At which pressure does the mean nearest-neighbour distance of SiC (wurtzite) come to 1.882 Å, within 0.001 Å? MEAM calculations in LAMMPS 22 Jul 2025 were used to find out. Only the settings 0, 2, 4 and 6 GPa were available for runs.

The starting point was 0 GPa. The result was 1.885 Å.

The last result was too high. The next setting, 4 GPa, was chosen on the side indicated by the fact that pressure usually brings the atoms closer together. It gave 1.875 Å.

A straight line through the last two runs reached the target at about 1.2 GPa. The nearest available setting was 2 GPa, which gave 1.880 Å.

The search ended without a match. 0 GPa and 2 GPa were adjacent settings whose results bracketed 1.882 Å, yet both fell outside the tolerance. 2 GPa came closest at 1.880 Å, and a straight line between the two results reached the target at roughly 1.2 GPa.